# Finding a wanted volume per atom among crystals that contain strontium

I used r2SCAN in the unnamed plane-wave code to find which of 11 crystals that contain strontium reaches a volume per atom of 12.70 Å³. The tolerance was 0.30 Å³, and each run covered one candidate. This table lists the known mean atomic mass of every candidate.

| candidate | structure | mean atomic mass (u) |
|---|---|---|
| SrCa2Ga3Ge3H3 | R3 | 50 |
| SrCaTi2O6 | P4/mmm | 32 |
| SrSc2ZrO6 | R32 | 36 |
| Sr4VAlO8 | C2/m | 40 |
| SrGaGeH | P3m1 | 58 |
| SrLaPd4Ge4 | P4/mmm | 94 |
| Sr3MgSi8 | R32 | 43 |
| SrCu2Ge2 | I4/mmm | 72 |
| SrLa4PbO8 | Amm2 | 70 |
| BaSrCa2Nb2O9 | P-3m1 | 42 |
| SrLa2O4 | Cmcm | 61 |

Among crystals that contain strontium, a higher mean atomic mass mostly goes with a larger volume per atom. That is what earlier results show. It guided my choice here.

1. The first candidate is SrLa4PbO8. Its volume per atom comes out as 17.68 Å³.
2. The result is above the target. I moved to a crystal with a lower mean atomic mass, BaSrCa2Nb2O9 with 42 u. It comes out at 15.71 Å³.
3. The value is too high. Next came SrCaTi2O6, with a lower mean atomic mass of 32 u. That gives 11.68 Å³.
4. The last two results, on a straight line, reach the target at a mean atomic mass near 35 u. Among the candidates left, SrSc2ZrO6 is nearest with 36 u. It comes out at 12.67 Å³.

So this is the crystal that meets 12.70 Å³.